The task was to determine the strain along [100] under uniaxial stress that brings the volume per atom of Al4SbAsP2 (Pmm2) to 23.288 Å³ within 0.009 Å³. I used PET-MAD-S 1.6 in UPET for this. Please keep in mind that the runs are restricted to 0, +0.5, +1 and +1.5 %.

The starting point was 0 %, where the result was 23.171 Å³. With the result too low, I relied on the fact that stretching a crystal usually gives it more volume. That points towards +0.5 %, which gave 23.229 Å³. A linear estimate from the last two runs places the target at about +1.01 %. I ran the nearest available setting, +1 %, and obtained 23.287 Å³. With this result the target is met within the tolerance, after three runs.

The runs described above are listed below in the order in which they were made.

```
strain (%)  volume per atom (Å³)
0                         23.171
0.5                       23.229
1                         23.287
```